I look among 12 crystals that contain phosphorus for one with an estimated Vickers hardness of 5.6 GPa, within 0.1 GPa. Each candidate is calculated separately with SevenNet-0 in SevenNet.

Earlier calculations give the bulk modulus for each candidate, as listed here.

| candidate | structure | bulk modulus (GPa) |
|---|---|---|
| In3SbAsP | P3m1 | 39 |
| Al2PN | P3m1 | 90 |
| Al5Ga3SbP7 | Cm | 76 |
| Al4AsP3 | P-43m | 86 |
| Ga2SbP | P-4m2 | 54 |
| AlGa2PN2 | I-4m2 | 109 |
| Al2Ga2Sb3P | Pm | 50 |
| In4SbAsP2 | P-42m | 44 |
| GaInP2 | P-4m2 | 66 |
| In6Sb2AsP3 | P31m | 41 |
| In3SbAsP | Cm | 42 |
| Al2Ga4As3P3 | P-4m2 | 72 |

Among crystals that contain phosphorus, earlier results show that a higher bulk modulus mostly comes with a higher estimated Vickers hardness. So I use the bulk modulus to decide which candidate to try.

I begin the search with Al5Ga3SbP7 and obtain 4.7 GPa.

Since the value is too low, I move to Al2PN, whose bulk modulus is higher at 90 GPa. The result is 5.3 GPa.

Too low. The next candidate should have a higher bulk modulus, so I pick AlGa2PN2 (109 GPa), which gives 6.6 GPa.

After three runs, I have not found the crystal I am looking for. The results so far and the rule that guided the search put its bulk modulus between 90 GPa and 109 GPa, but none of the candidates I have not yet tried falls in that range. The closest result was for Al2PN, at 5.3 GPa.